**Matching a target mean nearest-neighbour distance in In5Sb2P3 (Cm) by varying the biaxial strain in the (001) plane**

The biaxial strain in the (001) plane is sought at which the mean nearest-neighbour distance of In5Sb2P3 (Cm) reaches 2.645 Å, within 0.001 Å. This is answered by calculations with MACE-MPA-0 in MACE 0.3.16. Only the settings 0, +1.2, +2.4 and +3.6 % are available for runs.

First, +2.4 % is tried. It gives 2.653 Å. 0 % is chosen next. The reason is that the current value is too high and stretching a crystal usually moves its atoms apart. The run at 0 % gives 2.637 Å. By a linear estimate, about +1.2 % is needed. This is rounded to +1.2 %. There, 2.645 Å is obtained. This is within the tolerance, and the search ends.